# The longitudinal speed of sound of NaF (rock salt) as a function of share of F replaced by Cl: locating a target value

Our question concerns NaF (rock salt): which share of F replaced by Cl yields a longitudinal speed of sound of 5.209 km/s within 0.060 km/s? We proceed by running PBE calculations in GPAW. Since calculations could be done at 0, 25, 50, 75 and 100 % only, the question must be answered among these values.

At 50 %, the starting point, the result is 4.952 km/s. The result lies below the target, and the direction is not yet known, so we add a run at 100 %. It gives 4.502 km/s. Fitting a straight line to the last two runs puts the target at about 21 %. We take 25 %, as close as we can get, and find 5.231 km/s. We have thus reached 5.209 km/s within the tolerance, and the search finishes here.